## IrRu3 (P3m1): choice of biaxial strain in the (0001) plane for a target volume per atom

This entry looks for the biaxial strain in the (0001) plane at which IrRu3 (P3m1) has a volume per atom of 13.18 Å³, within 0.05 Å³. The runs use PBEsol in VASP. Only -3.6, -2.4, -1.2 and 0 % can be used as settings.

First run: 13.50 Å³ at 0 %.

A value that is too high calls for a change of setting. It is known that stretching a crystal usually gives it more volume. This points to −1.2 %. With −1.2 %, the value is 13.27 Å³.

The last change moved the value the right way. Going further, to −3.6 %, gives 12.80 Å³.

Between −3.6 % and −1.2 % the value crosses the target. −2.4 % is chosen from that interval. The result there is 13.03 Å³.

Between −2.4 % and −1.2 % there is no further setting. The target of 13.18 Å³ lies between their two results. Each misses it by more than the tolerance. The closer is −1.2 %, giving 13.27 Å³. A linear estimate places the target near −1.6 %.

The following table collects the runs discussed above, from first to last.

```
strain (%)	volume per atom (Å³)
0	13.50
-1.2	13.27
-3.6	12.80
-2.4	13.03
```